## Finding the strain along [11-20] under uniaxial stress that gives MoN (NiAs type) a chosen density

Which strain along [11-20] under uniaxial stress gives MoN (NiAs type) a density of 9.103 g/cm³, within 0.006 g/cm³? To find out, we calculate the density with MACE-MPA-0 in MACE at several settings. The choice is restricted to 0, +1, +2 and +3 %, since these are the only settings at which a run can be made.

The first run, at +3 %, gives 9.065 g/cm³. So far the value is too low. Physics gives a clear hint here: stretching a crystal usually lowers its density. Following that hint, we move to +2 % and obtain 9.105 g/cm³. This is within the tolerance, and the search ends here after two runs. An exact value of 9.103 g/cm³ would lie, by interpolation, at about +2.05 %.